Which of 13 crystals that contain silver has a band gap of 3.223 eV, within 0.100 eV? The band gap is calculated with HSE12s in VASP for one candidate at a time. The geometries come from an earlier relaxation with r2SCAN. The following table gives the known mean atomic mass of every candidate.

| candidate | structure | mean atomic mass (u) |
|---|---|---|
| SrAg2Te2 | P-3m1 | 111.7 |
| AgGaS2 | I-42d | 60.4 |
| Al2AgAuO4 | P-6m2 | 52.9 |
| GaAgTe2 | I-42d | 108.2 |
| AgBO2 | I-42d | 37.7 |
| Cu5AgSn2 | Pmm2 | 82.9 |
| SrAg2S2 | P-3m1 | 73.5 |
| Ag3Sn | Pmmn | 110.6 |
| Al2CuAgO4 | P-6m2 | 36.2 |
| SrAg2Se2 | P-3m1 | 92.3 |
| Ag3Sn | P6_3/mmc | 110.6 |
| LiAl2AgO4 | P-6m2 | 29.1 |
| CuAg | CsCl type | 85.7 |

Earlier results for crystals that contain silver show that those with a higher mean atomic mass mostly have a smaller band gap. This relation guides the choice among the candidates. First, AgGaS2 is calculated. Its band gap comes out as 2.434 eV. Since the value is too low, AgBO2 is chosen next for its lower mean atomic mass of 37.7 u. It yields 3.220 eV. The result agrees with 3.223 eV within the tolerance, which identifies this crystal as the one sought.